**Candidates among films that contain magnesium for a chosen surface energy**

Which of 10 films that contain magnesium has a surface energy of 0.561 J/m², to within 0.040 J/m²? Each candidate is calculated in turn with r2SCAN+D3(BJ)-ATM in the unnamed plane-wave code.

Earlier calculations give the following mean nearest-neighbour distance for the candidates:

| candidate | crystal structure | film | mean nearest-neighbour distance (Å) |
|---|---|---|---|
| Li2MgZrO4(100) | I-4m2 | 8.4 Å | 2.0412 |
| Mg4Zn3O7(100) | C2/m | 9.5 Å | 2.0269 |
| MgGeN2(100) | Pna2_1 | 5.5 Å | 1.8192 |
| MgZnO2(11-20) | R-3m | 6.0 Å | 1.9902 |
| MgZn2O3(11-20) | P3m1 | 4.9 Å | 1.8835 |
| Mg4VO5(001) | I4/m | 4.2 Å | 2.0788 |
| Mg3Zn2O5(110) | I4/mmm | 6.4 Å | 2.0939 |
| MgSnO3(11-20) | R-3 | 10.7 Å | 2.0058 |
| Mg3Cd2O5(010) | Immm | 8.9 Å | 2.1464 |
| Mg2ZnCd2S5(100) | Imm2 | 4.0 Å | 2.3499 |

The choice is guided by earlier results for films that contain magnesium: in these, the surface energy is mostly lower where the mean nearest-neighbour distance is larger. First, MgSnO3(11-20) is calculated: 1.918 J/m². The value is above the target. The next candidate has a larger mean nearest-neighbour distance: Mg2ZnCd2S5(100), at 2.3499 Å, which gives 0.571 J/m². This is the crystal that matches 0.561 J/m², so the search finishes here.